**Matching the effective electron mass to a target across crystals of space group C2/m**

Task: among 10 crystals of space group C2/m, find one with an effective electron mass of 0.466 mₑ ± 0.020 mₑ. Each candidate is calculated separately with LAK in VASP 6.6.1. Structures were relaxed beforehand with PBE. Earlier calculations give the following band gaps for the candidates.

| candidate | band gap (eV) |
|---|---|
| TaPb2BiS6 | 0.92 |
| TaPb2SbS6 | 0.67 |
| Li12I2BrCl9 | 4.77 |
| Li12IBr2Cl9 | 5.46 |
| YSc2Al3N6 | 1.54 |
| Sr2HfSnO6 | 4.90 |
| ZnSiO3 | 3.46 |
| Sr2HfPbO6 | 2.60 |
| La4Y2O9 | 4.38 |
| Sr2HfTiO6 | 3.27 |

Earlier results for crystals of space group C2/m show that those with a larger band gap mostly have a larger effective electron mass. This guides the choice of candidates.

We start with TaPb2BiS6 and obtain 0.332 mₑ. Since that is too low, YSc2Al3N6, with a larger band gap of 1.54 eV, is next. Result: 0.353 mₑ. The linear estimate is a band gap of about 4.88 eV. Of the remaining candidates, Sr2HfSnO6 comes closest with 4.90 eV, and it gives 0.404 mₑ. The result is below the target. We move to a larger band gap and take Li12IBr2Cl9 (5.46 eV), which gives 0.474 mₑ. This crystal is the one sought, and the search ends here.